## Which of the crystals that contain aluminium has the wanted density

There are 11 crystals that contain aluminium to choose from. We want one with a density of 2.887 g/cm³, give or take 0.200 g/cm³. We calculate one candidate at a time with PBE in VASP.

We already know the mean atomic mass for all candidates. The table shows these values.

| candidate | structure | mean atomic mass (u) |
|---|---|---|
| Al6GaSb7 | R3m | 77.4 |
| CaYAl8 | Cmmm | 34.5 |
| Al5GaP6 | P3m1 | 32.5 |
| Ga3AlAs4 | Pm | 67.0 |
| TaAl2Pt | I4/mmm | 107.5 |
| TiAl2Co | P3m1 | 40.2 |
| LaAlSe3 | R3c | 80.6 |
| Al2Ga3Sb5 | C2 | 87.2 |
| Al2Ga2PN3 | Fmm2 | 33.3 |
| Zn3Al2GaTl3O12 | Cm | 53.6 |
| AlGa3SbAs2P | Pm | 67.3 |

Earlier results for crystals that contain aluminium show a trend. Those with a higher mean atomic mass mostly have a higher density. I used this to choose the next candidate.

First we calculate Al5GaP6. It gives 2.590 g/cm³.

The result is below the target. The next candidate should have a higher mean atomic mass. We choose CaYAl8, at 34.5 u. It gives 2.787 g/cm³.

This is within the tolerance. So this crystal is the one, found after two runs.